At which strain along [001] under uniaxial stress does the transverse strain of In2SiGeO7 (Cm) reach 0.6 %, within 0.1 %? Calculations with MACE-MPA-0 in MACE 0.3.16 answer this. Values are available at -1.6, -0.8, +0.8 and +1.6 %. Other settings have no entries.

We start at -0.8 %. This gives 0.3 %. The current value is too low. The next setting is -1.6 %, because a crystal that is stretched in one direction usually shrinks across it. The result is 0.6 %. The result is within the tolerance, so no further run is needed.